### Screening crystals of four elements by basal-plane lattice thermal conductivity at 300 K

Which of 10 crystals of four elements has a basal-plane lattice thermal conductivity at 300 K of 26.2 W/(m K), within 3.0 W/(m K)? To find out, I calculated the basal-plane lattice thermal conductivity at 300 K of the candidates one at a time with PBEsol in GPAW. For each candidate, the transverse speed of sound has been calculated previously and is given in the following table.

```
candidate          transverse speed of sound (km/s)
AlGaBAs3 (P3m1)                                3.25
GaB2SbAs2 (I-4m2)                              3.58
LiBePS4 (I-4)                                  2.98
ZnCdSeS (P3m1)                                 2.05
Al2InAsP2 (I-4m2)                              3.23
AlInAsP (P3m1)                                 2.81
KLiZnTe2 (I-4m2)                               1.59
AlB2AsP2 (I-4m2)                               5.07
Al4Sb2AsP (I-42m)                              3.02
ZnAgPS4 (I-4)                                  2.19
```

To choose the next candidate, I relied on earlier results for crystals of four elements: those with a higher transverse speed of sound mostly show a higher basal-plane lattice thermal conductivity at 300 K.

For LiBePS4, the first candidate, the result was 6.2 W/(m K).

Since this falls short of the target, I turned to a crystal with a higher transverse speed of sound, namely GaB2SbAs2 (3.58 km/s), and obtained 66.4 W/(m K).

Joining the last two results by a straight line suggests a transverse speed of sound of about 3.18 km/s. I took Al2InAsP2 (3.23 km/s), the nearest of those left, and obtained 29.1 W/(m K).

This is the crystal sought. The search took three runs in total.